Using HSE06+BSE in VASP 6.6.1, we calculate the refractive index at 589 nm with excitons of candidates from a set of 11 crystals of two elements, one at a time, until one lies within 0.02 of 1.97. The crystal structures had been relaxed with r2SCAN before these calculations.

The table below lists the energy of the first bright exciton of each candidate, taken from earlier calculations.

| candidate | structure | first bright exciton (eV) |
|---|---|---|
| ZrO2 | Pbcn | 5.5 |
| CO2 | P4_12_12 | 8.3 |
| SeO2 | P2_12_12_1 | 3.8 |
| CaCl2 | Pbcn | 6.0 |
| Ta2O5 | C2/m | 4.0 |
| CaCl2 | Pnnm | 5.8 |
| TiO2 | Fd-3m | 3.9 |
| HfO2 | I4_1/amd | 5.7 |
| BeO | wurtzite | 8.7 |
| BaF2 | P-62m | 7.3 |
| HfO2 | Pbcn | 5.8 |

Among crystals of two elements, a higher energy of the first bright exciton mostly goes with a lower refractive index at 589 nm with excitons, according to earlier results. That helps us decide which candidate to try. The first candidate is BeO, and its refractive index at 589 nm with excitons comes out as 1.78. Since the result is too low, the next candidate should have a lower energy of the first bright exciton. We take BaF2 (7.3 eV) and get 1.66. The result for BaF2 breaks the rule of thumb, a reminder that the energy of the first bright exciton is not the only factor. The search continues. To bring the result up, we choose TiO2, whose energy of the first bright exciton of 3.9 eV is lower. Its result is 1.97. That matches the target within the tolerance, and the search ends with this crystal.